### Locating a wanted minimum direct gap among sheets that contain sulfur

The task is to find, among 10 sheets that contain sulfur, a crystal whose minimum direct gap lies within 0.030 eV of 1.594 eV. Candidates are calculated one after the other with optB88-vdW in CP2K 2026.2.

Earlier calculations give the following mean nearest-neighbour distance for each of the candidates.

```
candidate                              form  mean nearest-neighbour distance (Å)
BiSb3S6                        single layer                                 2.68
ZrS2         turned 180°, S over a deeper S                                 2.58
WMoS4                          single layer                                 2.42
Ge5Pb3Se5S3                    single layer                                 2.61
Hf3Te2Se3S                     single layer                                 2.68
CdSnBi2S6                      single layer                                 2.59
Hf3Se5S                            2 layers                                 2.63
Mo2SeS3                        single layer                                 2.45
CdSnP2S6                       single layer                                 2.21
MoS2                               2 layers                                 2.43
```

Since earlier results for sheets that contain sulfur show that those with a larger mean nearest-neighbour distance mostly have a smaller minimum direct gap, the mean nearest-neighbour distance of each candidate offered a guide to where its minimum direct gap would lie. BiSb3S6 is calculated first. Its minimum direct gap is 1.285 eV. This is below the target, and CdSnBi2S6 is chosen next for its smaller mean nearest-neighbour distance of 2.59 Å. It yields 1.051 eV. The rule of thumb does not hold for CdSnBi2S6, whose result moved away from the target. Other factors besides the mean nearest-neighbour distance play a part, and the search goes on. With the value too low, a candidate with a smaller mean nearest-neighbour distance follows. MoS2, whose mean nearest-neighbour distance is 2.43 Å, gives 1.627 eV. The last two results, joined by a straight line, point to a mean nearest-neighbour distance of about 2.44 Å. Running Mo2SeS3 (2.45 Å), the nearest remaining, gives 1.578 eV. This is the crystal sought, since its result meets the target of 1.594 eV.